**Thickness of a film with (010) faces and the mean nearest-neighbour distance of WMo (Cmmm): locating a target value**

The task is to find the thickness of a film with (010) faces at which WMo (Cmmm) has a mean nearest-neighbour distance of 2.638 Å. A deviation of 0.004 Å is allowed. Each run is a calculation with MACE-MPA-0, done in MACE 0.3.16. The allowed settings are 4.5, 9, 13.5 and 18 Å. We cannot run a calculation at any other setting.

The first setting is 13.5 Å. The value there is 2.710 Å. The value exceeds the target. A second point is needed to see the trend. At 4.5 Å we get 2.639 Å. The run at 4.5 Å gives 2.639 Å, within the tolerance. The answer is 4.5 Å, found after two runs.